**Volume per atom of ScNbC2 (R-3m) as a function of biaxial strain in the (11-20) plane**

The biaxial strain in the (11-20) plane at which ScNbC2 (R-3m) attains a volume per atom of 11.530 Å³, within 0.030 Å³, is sought through calculations with PET-OMat-S in UPET. The computed data cover only the settings -3, -2, -1 and 0 %.

At −1 % the result is 11.720 Å³.

It is known that stretching a crystal usually gives it more volume. As the value obtained so far is too high, −2 % is chosen next and yields 11.547 Å³. This is within the tolerance of the target, and the search ends.